### Which of the films that contain gallium has the ionisation energy we are after?

This example shows how to search 8 films that contain gallium for an ionisation energy of 4.33 eV, to within 0.05 eV, by calculating the ionisation energy of one candidate at a time with PBEsol in CP2K. These calculations start from crystal structures that had been relaxed with another method, namely PBE. Here is the band gap of each candidate, as found in earlier calculations.

| candidate | crystal structure | film | band gap (eV) |
|---|---|---|---|
| AlGa2Sb2As(100) | Imm2 | 4.3 Å | 0.769 |
| ScAlGaN3(11-20) | P3m1 | 4.6 Å | 0.415 |
| Al3Ga2As3P2(100) | Imm2 | 8.0 Å | 1.155 |
| Ga2InBiAs2(11-20) | P3m1 | 6.4 Å | 0.264 |
| TaGaC2(11-20) | R3m | 8.6 Å | 0.554 |
| Al5Ga2N7(0001) | – | 15 Å, Ga at the surface | 2.202 |
| GaAlN2(100) | Pca2_1 | 13.7 Å | 2.103 |
| AlGa4As5(100) | I-4 | 9.1 Å | 0.862 |

For films that contain gallium, earlier results suggest that the ionisation energy is mostly higher where the band gap is larger. This is our guide in choosing the next candidate.

Our first calculation is for Al5Ga2N7(0001), and it gives 4.87 eV. The result is above the target, so the next candidate should have a smaller band gap. We choose Al3Ga2As3P2(100), with 1.155 eV, and get 5.44 eV. The result for Al3Ga2As3P2(100) has moved away from the target, against the rule of thumb, so band gap is not all that counts. We carry on with the search. We are above the target, so we go to ScAlGaN3(11-20), whose band gap is smaller at 0.415 eV. This gives 4.16 eV. The last two results define a straight line that reaches the target at a band gap of about 0.513 eV. TaGaC2(11-20), with 0.554 eV, is the closest of the remaining crystals, and it gives 4.30 eV. That is close enough to the target of 4.33 eV, so the search ends with this crystal.